Which of these 10 crystals of space group Pmm2 that contain silicon comes to a formation energy of −0.459 eV/atom, within 0.020 eV/atom? Each is calculated in turn with PET-MAD-S 1.6 using UPET 0.3.1. The table lists the mean nearest-neighbour distance of every candidate, taken from earlier calculations.

| candidate | mean nearest-neighbour distance (Å) |
|---|---|
| Ti2WMoSi4 | 2.60 |
| SiGe7 | 2.43 |
| ZrHf2NbSi4 | 2.65 |
| NbWSiC | 2.31 |
| ZnSiSbP | 2.40 |
| TiTaSi2 | 2.59 |
| WMoSiN | 2.27 |
| HfSi3Ge2C2 | 2.05 |
| ZrTi2VSi4 | 2.56 |
| W3MoSi7Ge | 2.58 |

Among crystals of space group Pmm2 that contain silicon, a larger mean nearest-neighbour distance has mostly gone with a lower formation energy in earlier results, and the search uses this. For NbWSiC, calculated first, the result is −0.118 eV/atom. Since the value exceeds the target, ZrHf2NbSi4 follows, with a larger mean nearest-neighbour distance of 2.65 Å. It yields −0.464 eV/atom. With a value this close to the target of −0.459 eV/atom, this crystal is the answer, found after two runs.